Target: a minimum direct gap of 1.438 eV for WSe2 (P6_3/mmc), within 0.003 eV. Parameter: number of layers. Method: rVV10 in Quantum ESPRESSO. Permitted settings for the runs: 1, 2, 3 and 5 layers.

Run 1 at 2 layers gives 1.474 eV. The value lies above the target. To fix the direction, a further run at 5 layers is made. It gives 1.440 eV. The deviation from the target is within the tolerance, which ends the search.